Task: among 14 crystals that contain tungsten, find one with a minimum direct gap of 0.687 eV ± 0.080 eV. Candidates are calculated one by one with r2SCAN+rVV10 in VASP. Geometries: relaxed earlier with rev-vdW-DF2.

Candidates and their mean atomic masses, known in advance:

| candidate | mean atomic mass (u) |
|---|---|
| WMo3Te6Se2 (Cm) | 116.27 |
| WMo3Te8 (Imm2) | 124.37 |
| W2TeS3 (Pmn2_1) | 98.58 |
| WMoSe4 (Cc) | 99.28 |
| WSiGeO6 (P2) | 42.28 |
| WMoO6 (Pm) | 46.97 |
| WTe2 (P6_3/mmc) | 146.35 |
| WMo3Se8 (Imm2) | 91.95 |
| W4Te7Se (P3m1) | 142.29 |
| TiWO5 (Pmc2_1) | 44.53 |
| HgWSO6 (P-42_1m) | 56.94 |
| WMoTe2Se2 (P-6m2) | 115.49 |
| WMoTe2SeS (P3m1) | 107.67 |
| WMo3O12 (Pm) | 41.48 |

Earlier results for crystals that contain tungsten show that those with a higher mean atomic mass mostly have a smaller minimum direct gap. This trend, which holds for crystals that contain tungsten, was used to guide the choice.

The search begins with WMoO6, which gives 2.620 eV.

Since the result is too high, W4Te7Se follows, its mean atomic mass being higher at 142.29 u. It gives 0.699 eV.

This crystal is the one sought, and the search ends here.